## Finding a crystal with a target estimated Vickers hardness among crystals of space group P-42m

Which of 15 crystals of space group P-42m has an estimated Vickers hardness of 24.5 GPa, within 0.3 GPa? We calculate the estimated Vickers hardness one candidate at a time with PET-OMAD-S in UPET.

Known values of the mean nearest-neighbour distance, from earlier calculations, are as follows:

```
candidate   mean nearest-neighbour distance (Å)
Al6GaBP8                                 2.2514
Ga4SbAs2P                                2.4390
Si5Ge2C                                  2.1294
Si14GeSn                                 2.3737
Si5GeC2                                  2.0576
AlGaIn2As4                               2.5135
B4AsPN2                                  1.7526
Si14GeC                                  2.2223
Al2GaInSb4                               2.6812
Al6GaBAs8                                2.3482
AlGaIn2N4                                1.9813
AlGaIn2Sb4                               2.7067
AlGa2InSb4                               2.6792
AlGa2InAs4                               2.4864
In4SbAs2P                                2.6233
```

Among crystals of space group P-42m, a larger mean nearest-neighbour distance has mostly gone with a lower estimated Vickers hardness in earlier results, and the search uses this as a guide.

First, Si14GeC: the result is 8.5 GPa. Too low. The next choice is B4AsPN2, whose mean nearest-neighbour distance of 1.7526 Å is smaller, and its result is 24.4 GPa. With this, the crystal that was looked for is found.